# Which of the crystals of space group I-42m that contain tellurium has the wanted effective hole mass

We search 9 crystals of space group I-42m that contain tellurium for one with an effective hole mass of 0.20 mₑ, within 0.02 mₑ. One candidate at a time is calculated with r2SCAN in VASP 6.6.1.

The following table gives the band gap of the candidates, taken from earlier calculations.

```
candidate   band gap (eV)
Li2CdGeTe4            1.1
Mg2AlCuTe4            1.9
ZnCdHg2Te4            0.4
Mg4Te3Se              2.9
Zn4Te3Se              1.7
CdCu2SiTe4            0.7
ZnIn2Te4              1.1
AlCd2AgTe4            1.4
In4GeP2Te             0.3
```

Earlier results for crystals of space group I-42m that contain tellurium show that those with a larger band gap mostly have a larger effective hole mass. This rule guides the choice of the next candidate.

Starting with ZnCdHg2Te4, we obtain 0.08 mₑ. The result is below the target. The next choice is a crystal with a larger band gap: ZnIn2Te4, at 1.1 eV. It gives 0.24 mₑ. This is too high, so the next candidate should have a smaller band gap. We take CdCu2SiTe4, whose band gap is 0.7 eV. It gives 0.20 mₑ. This result is within the tolerance, so this is the crystal being sought.